**Selecting among crystals of space group I4/mmm that contain hydrogen by band gap**

Out of 15 crystals of space group I4/mmm that contain hydrogen, one with a band gap of 1.788 eV is wanted, within 0.100 eV. The band gap of each candidate is calculated separately, with PBEsol in VASP 6.6.1.

The following table gives the volume per atom of the candidates, based on earlier calculations.

```
candidate  volume per atom (Å³)
Rb3CrH6                   16.67
Ca8Sb4H2O                 23.52
MgPb2H6                   11.78
Li2PdH4                    9.03
ZrH2                       8.92
Hf3TiH8                    8.10
Sr8Sb4H2O                 28.07
Cu2PdH2                    8.62
CdPb2H6                   12.11
Na2PdH2                   13.96
Rb2PtH4                   20.25
Na2PtH4                   12.78
Na2PdH4                   12.86
Ag2PdH4                   10.13
K2CaH4                    19.06
```

In earlier results for crystals of space group I4/mmm that contain hydrogen, the volume per atom and the band gap mostly rise together, so that a larger volume per atom tends to mean a larger band gap. The candidates are picked with this in mind.

Starting with Cu2PdH2, the calculated band gap is 0.000 eV. That is too low. A candidate with a larger volume per atom is needed, so K2CaH4 (19.06 Å³) comes next and gives 3.204 eV. From the last two results, a straight line reaches the target at a volume per atom of roughly 14.45 Å³. The remaining candidate closest to this is Na2PdH2, at 13.96 Å³, and it gives 0.000 eV. A straight line through the last two results puts the target at a volume per atom of about 16.81 Å³. Of the candidates left, Rb3CrH6 comes nearest, at 16.67 Å³, and it gives 1.802 eV. The result lies within the tolerance, which makes this the crystal the search set out to find.